# Selecting among crystals of two elements by density

This section follows a search through 12 crystals of two elements for a density of 8.977 g/cm³, with a tolerance of 0.300 g/cm³, where each candidate was calculated in turn with MEAM in LAMMPS.

For every candidate, the table below gives the mean atomic mass, which was known beforehand.

```
candidate,structure,mean atomic mass (u)
Co6Cu,R-3m,60
Ni6Pd,R-3,66
Ni3Pd,P2_1/m,71
Ni3Pt,Cu3Au type,93
CoPt,P4/mmm,127
Ni4W,I4/m,84
Co3Cu2,Immm,61
FeNi3,I4/mmm,58
TiN,NiAs type,31
MnCo3,C2/m,58
TiPt3,Cu3Au type,158
FePd3,Pmmn,94
```

Among crystals of two elements, a higher mean atomic mass has mostly gone along with a higher density in earlier results, which served as a guide in this search.

1. The first candidate is Ni3Pd, whose density comes out as 9.733 g/cm³.
2. Since the result lies above the target, the next candidate has a lower mean atomic mass. It is Co3Cu2, at 61 u, and it gives 8.814 g/cm³.

That matches 8.977 g/cm³ within the tolerance, so this crystal is the one being looked for.